# Finding a crystal with a given transverse speed of sound among crystals of space group Pmm2 that contain selenium

Here is the question. Which of these 8 crystals of space group Pmm2 that contain selenium has a transverse speed of sound of 2.10 km/s, within 0.03 km/s? We calculate the transverse speed of sound one candidate at a time, with PBEsol in Quantum ESPRESSO.

We do know the mean atomic mass of every candidate. The table lists it:

```
candidate	mean atomic mass (u)
Zn4Te3Se	90.41
Zn4TeSeS2	66.53
BeCdSeS	58.11
ZnCdTeSe	96.09
ZnHgTeSe	118.14
CdHgTeSe	129.89
BeCdTeSe	82.00
MgZn5Se6	68.75
```

For crystals of space group Pmm2 that contain selenium, a higher mean atomic mass mostly goes with a lower transverse speed of sound. That is what earlier results show. So it guides which candidate we pick.

First up is MgZn5Se6, which gives 2.25 km/s. The result is too high, so the next mean atomic mass should be higher. BeCdTeSe has 82.00 u. It gives 2.10 km/s. This meets 2.10 km/s within the tolerance. So the search has found its crystal.